### Screening crystals of space group I4/m that contain oxygen for a prescribed minimum direct gap

Among 13 crystals of space group I4/m that contain oxygen, we look for one with a minimum direct gap of 3.253 eV within 0.090 eV. The minimum direct gap is calculated for one candidate at a time with LDA in VASP.

Previous calculations give the formation energy of all candidates. They are shown in the following table.

```json
[
  {"candidate": "Sr2TaBiO6", "formation energy (eV/atom)": -2.89},
  {"candidate": "Sr2TiSnO6", "formation energy (eV/atom)": -3.12},
  {"candidate": "Sr2HfPbO6", "formation energy (eV/atom)": -2.95},
  {"candidate": "Ca2TaSbO6", "formation energy (eV/atom)": -2.82},
  {"candidate": "MgIn2SiO6", "formation energy (eV/atom)": -2.37},
  {"candidate": "Ba2TaBiO6", "formation energy (eV/atom)": -2.90},
  {"candidate": "ZnAl2SiO6", "formation energy (eV/atom)": -2.33},
  {"candidate": "ZnIn2SiO6", "formation energy (eV/atom)": -2.03},
  {"candidate": "Sr2ZrSnS2O4", "formation energy (eV/atom)": -2.50},
  {"candidate": "Sr2ZrHfS2O4", "formation energy (eV/atom)": -3.04},
  {"candidate": "Sr2HfTiO6", "formation energy (eV/atom)": -3.70},
  {"candidate": "Ca2TiSnO6", "formation energy (eV/atom)": -3.08},
  {"candidate": "ZnGa2SiO6", "formation energy (eV/atom)": -1.92}
]
```

We rely on a trend found in earlier results for crystals of space group I4/m that contain oxygen. A higher formation energy there mostly comes with a smaller minimum direct gap. This trend informs which candidate to try. For ZnGa2SiO6, the first candidate, the minimum direct gap is 1.149 eV. This result is too low, so the next candidate should have a lower formation energy. It is Sr2TiSnO6, with a formation energy of −3.12 eV/atom, and gives 3.212 eV. This crystal meets the target within the tolerance. The search is complete.